Here the biaxial strain in the (110) plane serves as the setting to be tuned. The goal is a volume per atom of 15.21 Å³ for Al5CuW2 (P4/mmm), within 0.04 Å³, as calculated with PBE in VASP. The calculations are available only at the following settings: -1.6, -0.8, 0, +0.8 and +1.6 %.

The initial setting is 0 %. It gives 14.78 Å³.

It is known that stretching a crystal usually gives it more volume. With the current value too low, this fixes the side on which the next setting lies. The run at +1.6 % gave 15.19 Å³. The result meets the target of 15.21 Å³ within the tolerance. No further run is needed, and the search ends after two runs.